Which of 11 films with (100) faces has a surface energy of 2.79 J/m², within 0.10 J/m²? We calculate the surface energy for one candidate at a time, with r2SCAN in VASP 6.6.1.

The table below shows the mean nearest-neighbour distance for each candidate, taken from earlier calculations.

| candidate | crystal structure | film | mean nearest-neighbour distance (Å) |
|---|---|---|---|
| ZrSO(100) | P4/nmm | 5.4 Å | 2.28 |
| Ti3CN2(100) | C2/m | 9.0 Å | 2.05 |
| Mg2SeS(100) | Pmmn | 7.5 Å | 2.47 |
| Ga2In3P5(100) | C2 | 4.5 Å | 2.38 |
| Nb2C(100) | Pnma | 21.7 Å | 2.16 |
| Ga3Sb2As(100) | I-4m2 | 6.3 Å | 2.56 |
| SiGeO4(100) | Cmmm | 9.1 Å | 1.77 |
| YC2(100) | I4/mmm | 7.2 Å | 1.69 |
| LaPd2Ge2(100) | I4/mmm | 4.3 Å | 2.56 |
| HfTiN2(100) | C2/m | 13.9 Å | 2.09 |
| NbP2(100) | C2/m | 15.4 Å | 2.42 |

Earlier data on films with (100) faces show a trend. Those with a larger mean nearest-neighbour distance mostly have a lower surface energy. We let this trend guide the search. The search begins with Ti3CN2(100), at a surface energy of 3.52 J/m². Too high. ZrSO(100) has a larger mean nearest-neighbour distance, 2.28 Å. Its result is 1.10 J/m². We draw a straight line through the last two points. It predicts the target near a mean nearest-neighbour distance of 2.12 Å. The closest remaining candidate is HfTiN2(100) (2.09 Å). Its result is 2.84 J/m². This is within the tolerance of the target, and the search stops after three runs.